The question here is which of 11 crystals that contain sulfur has an effective electron mass of 0.46 mₑ, within 0.01 mₑ. We calculate the effective electron mass for one candidate at a time, using mBJ in VASP. Before these calculations, the structures were relaxed with a different method, PBEsol. The candidates and their minimum direct gap, as known from earlier calculations, are these:

| candidate | minimum direct gap (eV) |
|---|---|
| Ba2MgSO6 (Fm-3m) | 3.216 |
| MgIn2S4 (spinel) | 3.014 |
| MgZnHgS3 (P3m1) | 2.010 |
| ZnSnS2 (Pm) | 1.906 |
| Zn3HgS4 (Cm) | 2.466 |
| MgSO4 (Cmcm) | 8.417 |
| Na2S (Pnma) | 4.784 |
| GePbSeS (R3m) | 0.537 |
| MgZn3SeS3 (R3m) | 3.165 |
| MgZn3Hg2S6 (Cm) | 2.147 |
| Mg6ZnS7 (R-3m) | 3.558 |

In crystals that contain sulfur, as earlier results show, the effective electron mass is mostly larger when the minimum direct gap is larger. This served as our guide in the search.

Our first candidate, Mg6ZnS7, gives an effective electron mass of 0.49 mₑ. To bring the value down, we take MgZn3SeS3, which has a smaller minimum direct gap (3.165 eV). This gives 0.27 mₑ. The result is below the target. We therefore pick Ba2MgSO6, whose minimum direct gap is larger at 3.216 eV, and obtain 0.46 mₑ. This is the crystal we were looking for, so the search ends here.